# Searching crystals that contain bismuth for a target effective electron mass

The aim is to find, among 12 crystals that contain bismuth, a crystal whose effective electron mass is 0.36 mₑ within 0.02 mₑ. We use r2SCAN+D3(BJ) in VASP and calculate one candidate at a time. The band gap of each candidate is known from previous calculations and is given in the table.

| candidate | band gap (eV) |
|---|---|
| Bi4SeS3Cl4 (Pm) | 2.11 |
| Cd3Bi2S2Cl8 (C2/m) | 3.05 |
| Bi2Sb2TeSe2S3 (Pm) | 0.55 |
| InBi3Se6 (R-3m) | 0.78 |
| NbBiC2 (P6_3mc) | 0.55 |
| BiSbS2I2 (Pmn2_1) | 1.88 |
| InBi2SbTe6 (Cm) | 0.48 |
| Bi3SbTe6 (Cm) | 0.57 |
| Bi6Te3SeS5 (Cm) | 1.41 |
| Bi3Sb3Te3Se4S2 (P1) | 0.82 |
| Bi4Te3SeS2 (Cm) | 0.54 |
| Cu2Bi2SeSO2 (P4mm) | 0.75 |

For crystals that contain bismuth, earlier results suggest that the band gap and the effective electron mass tend to rise together. That helps in choosing which candidate to try.

First we calculate Bi4Te3SeS2 and obtain 0.13 mₑ. That falls short. A crystal with a larger band gap is next, namely Bi6Te3SeS5 at 1.41 eV, giving 0.20 mₑ. Since the value is too low, we move to Bi4SeS3Cl4, which has a larger band gap (2.11 eV). The result is 0.63 mₑ. Linear estimation from the last two results points to a band gap of about 1.67 eV. Next is BiSbS2I2, closest at 1.88 eV, giving 0.36 mₑ. So this is the crystal that matches the target of 0.36 mₑ, and the search ends.